Looking through crystals that contain zinc for a set transverse speed of sound

The task is to find, among 13 crystals that contain zinc, one with a transverse speed of sound of 2.40 km/s, give or take 0.06 km/s. Each candidate is calculated in turn with PET-OMat-S in UPET. For every candidate, the mean atomic mass is already known:

| candidate | structure | mean atomic mass (u) |
|---|---|---|
| ZnFeCo2 | P4/mmm | 60 |
| Zn2AlAuTe4 | I-42m | 108 |
| ScZnNi | Cmcm | 56 |
| CaZnNiP2 | I-4m2 | 45 |
| ZnGa4Ni | C2/m | 67 |
| Ca2ZnPt | Amm2 | 85 |
| ZnCd2WN4 | Pc | 66 |
| Zn2CdHgTe2Se2 | Pc | 107 |
| LaZnCu | Imm2 | 89 |
| ZnBiS | Pnma | 102 |
| MgZn4S5 | R3m | 45 |
| ZnSnAsP | Cc | 72 |
| ZnBe3Se2S2 | R3m | 39 |

The choice of candidates draws on a trend seen in crystals that contain zinc. There, a higher mean atomic mass mostly goes with a lower transverse speed of sound.

1. Starting with LaZnCu, we get 1.50 km/s.
2. That is too low, so the next candidate should have a lower mean atomic mass. The choice is ScZnNi, whose mean atomic mass is 56 u. It gives 2.77 km/s.
3. A straight line through the last two results puts the target at a mean atomic mass of about 66 u. Of the candidates left, ZnCd2WN4 comes nearest, at 66 u. It gives 2.38 km/s.

That result is close enough to the target of 2.40 km/s. The search ends with this crystal.